An elastic constant C33 of 596 GPa, within 10 GPa, is wanted from one of 10 crystals that contain silicon. Calculations with PBE in VASP test the candidates one after another.

Earlier calculations give the volume per atom of each candidate:

| candidate | volume per atom (Å³) |
|---|---|
| GeSiC2 (P6_3mc) | 11.328 |
| Pd2Si (I4/mmm) | 15.681 |
| SiGeO4 (P-42_1m) | 8.866 |
| Si4GeSn (P3m1) | 23.299 |
| ZrHfTiSiO8 (I-4m2) | 11.775 |
| SiGe3 (P-4m2) | 22.813 |
| ZrNiRuSi2 (I-4m2) | 14.698 |
| Si9Ge (I-4) | 20.717 |
| NiRuSi4 (P4/mmm) | 14.251 |
| ZrSiO4 (P-42_1m) | 10.445 |

For crystals that contain silicon, earlier results show that a larger volume per atom mostly goes with a lower elastic constant C33. This guides the choice. First comes ZrSiO4, with a result of 522 GPa. The value is too low. Next comes SiGeO4, whose volume per atom is smaller, at 8.866 Å³. It gives 591 GPa. SiGeO4 gives 591 GPa, close enough to 596 GPa. The search ends after two runs.